A search among crystals of three elements for a wanted value of entropy at 298 K

To find an entropy at 298 K of 23.19 J/(K·mol of atoms), within 0.70 J/(K·mol of atoms), among 12 crystals of three elements, I ran PET-OMAD-S calculations in UPET 0.3.1 for one candidate after another. For guidance, the table gives the known mean atomic mass of every candidate.

| candidate | structure | mean atomic mass (u) |
|---|---|---|
| NbCu3Te4 | P-43m | 99.24 |
| MgTiB4 | Pmmm | 19.24 |
| InNi3N | Pm-3m | 60.98 |
| MgZnAg2 | Heusler | 76.36 |
| Ga3SbP2 | P3m1 | 65.48 |
| NaSnP | P6_3mc | 57.56 |
| Ba2HfO4 | I4/mmm | 73.88 |
| CdPdF6 | R-3 | 41.60 |
| LuOF | R-3m | 69.99 |
| Ti3CdC | Pm-3m | 53.60 |
| Al3As2N | I-4m2 | 40.80 |
| InAuPd2 | P-3m1 | 131.16 |

The choice of the next candidate is guided by earlier results for crystals of three elements, in which a higher mean atomic mass mostly coincided with a higher entropy at 298 K. The first candidate is Ba2HfO4, with a calculated entropy at 298 K of 29.48 J/(K·mol of atoms). The value is too high. Moving to a lower mean atomic mass, the next candidate was Ti3CdC, with 53.60 u, and it gave 24.26 J/(K·mol of atoms). Draw a straight line through the last two points. It reaches the target at a mean atomic mass of roughly 49.44 u. CdPdF6, at 41.60 u, is the closest match left. It gives 26.41 J/(K·mol of atoms). For CdPdF6, the outcome departed from the target instead of approaching it, indicating that the mean atomic mass is only a rough guide. Since the result is above the target, I chose a crystal with a lower mean atomic mass, namely Al3As2N (40.80 u), which gave 23.16 J/(K·mol of atoms). That matches the target of 23.19 J/(K·mol of atoms), so this crystal is the one looked for.